# Locating a wanted surface energy among films with (100) faces

We look for the crystal among 15 films with (100) faces whose surface energy is 2.8 J/m², within 0.1 J/m², and calculate the surface energy of one candidate at a time with PET-MAD-S 1.6+D3(BJ) in UPET.

Earlier calculations supply the mean nearest-neighbour distance for all candidates, and the table below lists them.

```
candidate        crystal structure    film  mean nearest-neighbour distance (Å)
Ga2InAs3(100)                 Imm2   6.1 Å                               2.4666
Sc5GaN6(100)                  C2/m  13.5 Å                               2.1765
YScN2(100)                  P4/nmm   8.4 Å                               2.1922
CdHgS2(100)                 Pmn2_1   8.5 Å                               2.4829
SrHfO3(100)                   Pnma  11.5 Å                               2.1040
YSc2InN4(100)                I-4m2   9.3 Å                               2.2221
Sc5AlN6(100)                  C2/m  20.1 Å                               2.1540
ZnCd4Te4Se(100)              I-4m2   4.5 Å                               2.6559
AlIn2BN4(100)                  I-4  11.4 Å                               1.7128
HfGeO4(100)                  I-4m2   7.7 Å                               1.8726
ZnCd2S3(100)                 I-4m2   8.1 Å                               2.3838
Cd2SeS(100)                 Pmn2_1   4.3 Å                               2.4893
ZnGeN2(100)                 Pna2_1   5.4 Å                               1.7927
AlBiO3(100)                   C2/m  11.8 Å                               1.9436
Al2O3(100)                    C2/m  11.5 Å                               1.7815
```

For films with (100) faces, earlier results link a larger mean nearest-neighbour distance to a lower surface energy in most cases, and the search relies on this link. For the first candidate, Cd2SeS(100), the calculation gives 0.4 J/m². Since the value is too low, the search moves to Al2O3(100), whose mean nearest-neighbour distance is smaller at 1.7815 Å. Its result is 1.0 J/m². To raise the result, the next candidate is AlIn2BN4(100), whose mean nearest-neighbour distance of 1.7128 Å is smaller. It gives 2.8 J/m². The search therefore ends with this crystal, after three runs.